Calculations with PET-MAD-S 1.6 (UPET 0.3.1) were used to establish which biaxial strain in the (0001) plane brings the mean nearest-neighbour distance of TiSiC2 (P6_3mc) to 1.936 Å, with a tolerance of 0.002 Å. At -1.5, 0, +1.5 and +3 %, and at no other setting, runs could be performed.

At 0 %, the initial value is 1.927 Å. Because stretching a crystal usually moves its atoms apart, a result that is too low points to +1.5 % as the next setting. That run gives 1.937 Å. The result meets the target of 1.936 Å within the tolerance, which ends the search.